Locating the pressure at which Si5Sn7 (P3m1) attains a prescribed lattice parameter a

This section follows a search for the pressure that gives Si5Sn7 (P3m1) a lattice parameter a of 4.2166 Å, within 0.0020 Å, the lattice parameter a being calculated with PET-OMAD-S in UPET. Only the settings 0, 0.5, 1 and 1.5 GPa are open to calculation, which means that the value in question has to be located within this fixed set.

The first run, at 0 GPa, gives 4.2317 Å. It is known that pressure usually shortens the lattice parameters. With the current value too high, this fixes the side on which the search must continue, and the run with 0.5 GPa returned 4.2163 Å. With this value inside the tolerance, the search comes to an end. Interpolating between the runs, one would reach exactly 4.2166 Å at about 0.490 GPa.